The target is a uniaxial stress of −3.7 GPa for La4B2N5 (C2/m), with a tolerance of 0.4 GPa. The setting varied is the strain along [100] under uniaxial stress. Each run uses PBEsol in Quantum ESPRESSO 7.5. Calculations are available only at -1.6, -0.8, +0.8 and +1.6 %.

A first calculation at −0.8 % yields −1.8 GPa.
A result that is too high calls for a change of setting. The change is chosen because more stretching needs more tensile stress. −1.6 % is taken next. It yields −3.7 GPa.
The result matches the target of −3.7 GPa within the tolerance. No further run is needed.